The band gap of crystals that contain nitrogen and the search for a target value

We want to find which of 10 crystals that contain nitrogen has a band gap of 0.384 eV, within 0.090 eV. We calculate the band gap for one candidate at a time with LDA in GPAW 26.7.0. The calculations use crystal structures that we relax beforehand with r2SCAN+D3(BJ). Before the search, we collect the known mean atomic mass of every candidate in a table.

```
candidate       mean atomic mass (u)
B2AsN (Cmm2)                      28
InB2PN2 (P3m1)                    33
AlB3N4 (Imm2)                     14
AlB4As2N3 (Cm)                    26
B2PN (P3m1)                       17
H5C5N3O (P-1)                      9
GaB5N6 (P-62m)                    17
InB3PN3 (Pmm2)                    28
Al4PN3 (P-6m2)                    23
SiCN2 (Pmn2_1)                    17
```

For crystals that contain nitrogen, earlier results link a higher mean atomic mass to a smaller band gap in most cases, and this guides the choice. We begin the search with InB2PN2. Its band gap comes out as 0.000 eV. Because the result is too low, we move to a lower mean atomic mass and choose B2AsN (28 u). Its result is 0.427 eV. The result falls within the tolerance, so this is the crystal the search is after.